Which of 15 crystals of space group P3m1 that contain selenium has a minimum direct gap of 1.8 eV, to within 0.1 eV? We calculate the minimum direct gap one candidate at a time with HSE06 in VASP 6.6.1. We took the structures as relaxed with PBEsol and did not relax them again. Below, each candidate is shown with its mean atomic mass, which is known beforehand.

| candidate | mean atomic mass (u) |
|---|---|
| ZnCd3TeSe3 | 95.9 |
| Cd6TeSe4S | 95.8 |
| HgPbTeSe | 153.6 |
| MgZn3Te2Se2 | 79.2 |
| Zn3HgSeS3 | 71.5 |
| MgCd2Hg3Se6 | 110.4 |
| ZnPbSeS | 95.9 |
| Mg2Cd4Se3S3 | 69.3 |
| LiSbSe2 | 71.7 |
| MgCd3Te2Se2 | 96.8 |
| MgCd3TeSe3 | 90.8 |
| MgPb3Te2Se2 | 132.4 |
| ZnCdTeSe | 96.1 |
| ZnHg3Se4 | 122.9 |
| ZnBe3Se4 | 51.0 |

In earlier results for crystals of space group P3m1 that contain selenium, a higher mean atomic mass usually came with a smaller minimum direct gap. The search makes use of this.

First we calculate MgCd3Te2Se2 and obtain 1.2 eV.

That falls short. A crystal with a lower mean atomic mass is next, namely MgZn3Te2Se2 at 79.2 u, giving 1.7 eV.

The search ends here, since this crystal is the one sought.